**Among crystals that contain bismuth, a crystal with the wanted formation energy**

Which of 13 crystals that contain bismuth has a formation energy of -2.0794 eV/atom, within 0.0800 eV/atom? The formation energy is calculated with SevenNet-l3i5 in SevenNet, one candidate at a time.

Earlier calculations provide the volume per atom for every candidate, as listed in the table.

```json
[
  {"candidate": "GeBi2Te2Se2", "structure": "I-4m2", "volume per atom (Å³)": 30.43},
  {"candidate": "RbRu2BiO6", "structure": "P4/mmm", "volume per atom (Å³)": 12.71},
  {"candidate": "InBiO2", "structure": "P6_3/mmc", "volume per atom (Å³)": 19.72},
  {"candidate": "NaBiTe2", "structure": "R-3m", "volume per atom (Å³)": 33.60},
  {"candidate": "Ba2PbBiO6", "structure": "C2/m", "volume per atom (Å³)": 16.87},
  {"candidate": "Na2Sr6BiSbO12", "structure": "R-3", "volume per atom (Å³)": 15.46},
  {"candidate": "KLiBi2O6", "structure": "R32", "volume per atom (Å³)": 14.22},
  {"candidate": "MgBi2", "structure": "P6/mmm", "volume per atom (Å³)": 30.61},
  {"candidate": "NiBi", "structure": "NiAs type", "volume per atom (Å³)": 19.76},
  {"candidate": "Al4GaBi3O12", "structure": "R3", "volume per atom (Å³)": 10.91},
  {"candidate": "Li2NbBiS6", "structure": "R3", "volume per atom (Å³)": 20.88},
  {"candidate": "NaNbBi2O6", "structure": "P4mm", "volume per atom (Å³)": 15.24},
  {"candidate": "In4BiAsP2", "structure": "R3m", "volume per atom (Å³)": 30.45}
]
```

Among crystals that contain bismuth, a larger volume per atom has mostly gone with a higher formation energy in earlier results, and the search uses this as a guide.

The first candidate is In4BiAsP2, and its formation energy comes out as -0.1094 eV/atom. This is above the target, and Al4GaBi3O12 is chosen next for its smaller volume per atom of 10.91 Å³. It yields -2.1048 eV/atom. This matches the target of -2.0794 eV/atom, so the search stops with this crystal.